At which biaxial strain in the (11-20) plane does the volume per atom of LiAlO2 (R-3m) come to 8.192 Å³, within 0.010 Å³? I used PBEsol calculations in CP2K to find out. I can only run the calculation at the following settings: -0.5, 0, +0.5 and +1 %.

I started at -0.5 %, which gives 8.055 Å³. The current value is too low. From physics, stretching a crystal usually gives it more volume. The next setting is therefore +0.5 %, and there the value is 8.195 Å³.

The result meets the target of 8.192 Å³ within the tolerance, so the search ends after two runs. Interpolated between the runs, the value of exactly 8.192 Å³ lies at about +0.479 %.